We look for a crystal among 13 crystals of space group I4/m whose density of states near the Fermi level is 0.644 states/eV per atom, to within 0.010 states/eV per atom. Candidates are calculated one by one with r2SCAN+rVV10 in VASP. Before these calculations, all structures had been relaxed with r2SCAN.

For all candidates the mean atomic mass is already known. It is listed here.

```
candidate  mean atomic mass (u)
Sr2ZrRuO6                    46
Sr2HfRuO6                    55
Sr2TiRuO6                    42
TiAu4                       167
Nb5S4                        66
Sr2CuWO6                     52
Cd4HgO5                      73
Nb5Se4                       87
NbSnPb2O6                    72
Sr2NbRuO6                    47
Sr2NbSnO6                    48
Sr2HfTaO6                    63
Nb5Te4                      108
```

Earlier results for crystals of space group I4/m show that those with a higher mean atomic mass mostly have a higher density of states near the Fermi level. This guides the choice of the next candidate.

1. For the first candidate, Sr2NbSnO6, the density of states near the Fermi level comes out as 0.211 states/eV per atom.
2. Since the value falls short of the target, Nb5Te4 was taken next because of its higher mean atomic mass of 108 u. The result is 0.577 states/eV per atom.
3. Too low. Moving to a higher mean atomic mass, the search takes TiAu4, at 167 u, which returns 0.650 states/eV per atom.

The search therefore ends with this crystal.